### Screening films with (11-20) faces that contain chlorine for a target electron affinity

The aim here is to find which of 12 films with (11-20) faces that contain chlorine has an electron affinity of 2.2 eV within 0.1 eV, calculating the electron affinity with PBEsol in the unnamed plane-wave code for one candidate at a time. Known from earlier work, the band gap of each candidate appears in the table below.

\begin{tabular}{lrrr}
\hline
candidate & crystal structure & film & band gap (eV) \\
\hline
LiCuBrCl(11-20) & P3m1 & 7.8 Å & 2.391 \\
Ca2BrCl3(11-20) & P-6m2 & 11.8 Å & 4.167 \\
Mg2BrCl3(11-20) & P-6m2 & 4.3 Å & 3.657 \\
Li5NCl2(11-20) & R-3m & 7.2 Å & 1.636 \\
Li2BrCl(11-20) & P3m1 & 16.0 Å & 5.161 \\
Cd2H2BrClO2(11-20) & P3m1 & 7.4 Å & 2.810 \\
Li2HCl(11-20) & R-3m & 5.0 Å & 3.263 \\
CdHClO(11-20) & P6\_3mc & 9.1 Å & 2.917 \\
Ca2NCl(11-20) & R-3m & 5.4 Å & 0.668 \\
KClO3(11-20) & R3m & 8.6 Å & 5.301 \\
Cs2TiBr3Cl3(11-20) & R3m & 11.1 Å & 1.688 \\
CsNiCl3(11-20) & P6\_3/mmc & 10.6 Å & 0.371 \\
\hline
\end{tabular}

For films with (11-20) faces that contain chlorine, previous results indicate that the electron affinity is mostly smaller when the band gap is larger, and the search made use of this.

1. Starting with Cs2TiBr3Cl3(11-20), the calculation yields 4.8 eV.
2. To bring the value down, the search moves to a larger band gap and takes KClO3(11-20) (5.301 eV), which gives 1.1 eV.
3. Drawing a straight line through the last two points gives a band gap of roughly 4.227 eV for the target, and the nearest remaining candidate, Ca2BrCl3(11-20) (4.167 eV), yields 2.1 eV.

This crystal meets the target within the tolerance and ends the search.